# Mean nearest-neighbour distance of CuW (R-3m) as a function of biaxial strain in the (0001) plane

The question here is at which biaxial strain in the (0001) plane the mean nearest-neighbour distance of CuW (R-3m) comes within 0.01 Å of 2.64 Å. I answered it with PBEsol calculations in GPAW. Calculations are possible at -2.25, -1.5, -0.75 and 0 % only, and at no other setting.

My first run was at 0 %, and the result is 2.68 Å.

So far the value is too high. Since stretching a crystal usually moves its atoms apart, I moved to -1.5 %, which gives 2.64 Å.

With this result the search is finished, after two runs in total.